Matching a desired minimum direct gap within crystals that contain aluminium

Which of 13 crystals that contain aluminium has a minimum direct gap of 0.459 eV, within 0.100 eV? Candidates are calculated one at a time with rev-vdW-DF2 in CP2K.

We list the volume per atom of the candidates in the table below. The values are taken from earlier calculations.

| candidate | volume per atom (Å³) |
|---|---|
| YScAl4N6 (Cm) | 12.14 |
| AlB3N4 (P-43m) | 7.06 |
| AlPN2 (C2/m) | 12.45 |
| AlPS4 (P-42c) | 24.11 |
| AlInAs2 (P-4m2) | 26.23 |
| AlP (wurtzite) | 20.79 |
| LiAlTe2 (R3m) | 30.04 |
| BaAlSiH (P3m1) | 21.03 |
| BaZrAl2O6 (P2_1/m) | 14.18 |
| LuYAl2O6 (Fm-3m) | 9.98 |
| Al2GaAs2P (Imm2) | 22.64 |
| GaAlN2 (R3m) | 11.16 |
| BaAl2Te4 (I422) | 35.69 |

Earlier results for crystals that contain aluminium show that those with a larger volume per atom mostly have a smaller minimum direct gap. This guides the choice among the candidates.

1. The first calculation, for YScAl4N6, gives 2.803 eV.
2. The value lies above the target. The next choice is LiAlTe2, with a larger volume per atom of 30.04 Å³. It gives 0.265 eV.
3. The last two results, joined by a straight line, point to a volume per atom of about 28.67 Å³. AlInAs2 is nearest among those left (26.23 Å³) and gives 0.427 eV.

The result agrees with the target of 0.459 eV within the tolerance. This crystal is the one looked for.